The question was at which strain along [1-100] under uniaxial stress the mean nearest-neighbour distance of BaO (NiAs type) reaches 2.6717 Å, within 0.0020 Å. It was answered by calculations with PBEsol in VASP. Calculations are restricted to the settings -2.4, -1.6, -0.8 and 0 %, and no others can be run.

A value of 2.6978 Å was obtained from the first run, at −0.8 %.

The run so far gave a value that is too high, and stretching a crystal usually moves its atoms apart. This points towards −2.4 %, which was run next and gave 2.6730 Å. This agrees with the target of 2.6717 Å within the tolerance. In total, two runs were made.